Exercise: a search through crystals of three elements for a chosen longitudinal speed of sound

Here we search for a longitudinal speed of sound of 5.13 km/s, within 0.20 km/s, among 11 crystals of three elements. Candidates are calculated one at a time with GFN1-xTB in tblite.

Earlier calculations give the volume per atom of each candidate, listed in the table below.

| candidate | structure | volume per atom (Å³) |
|---|---|---|
| GaAl3As4 | P3m1 | 22.23 |
| Be6Te5Se | Cm | 20.70 |
| Si2SnN4 | Imma | 9.66 |
| Al7AsP6 | Cm | 21.46 |
| In3As2P | P6_3mc | 27.52 |
| GaIn2P3 | P3m1 | 24.87 |
| Ga3InAs4 | P3m1 | 24.36 |
| Al2AsP | P4/mmm | 16.71 |
| Ga3InP4 | P-43m | 23.12 |
| SiGeC6 | P-4m2 | 8.42 |
| Al5InP6 | P3m1 | 22.34 |

Earlier results tell us something useful here: among crystals of three elements, the longitudinal speed of sound is mostly lower when the volume per atom is larger. The choice of candidates follows this trend. For Si2SnN4, our first candidate, the calculation gives 8.68 km/s. Since we are above the target, we move to a larger volume per atom and try Be6Te5Se, with a volume per atom of 20.70 Å³. This gives 5.67 km/s. A straight line through the last two results puts the target at a volume per atom of about 22.68 Å³. Of the remaining candidates, Al5InP6 (22.34 Å³) comes nearest, and it gives 6.43 km/s. This goes against the rule of thumb: Al5InP6 takes us further from the target. Clearly the volume per atom is not the only factor, and the search goes on. We need a lower result, which points to a larger volume per atom. GaIn2P3, with 24.87 Å³, gives 5.01 km/s. We are within the tolerance now, so the search stops here with this crystal after four runs.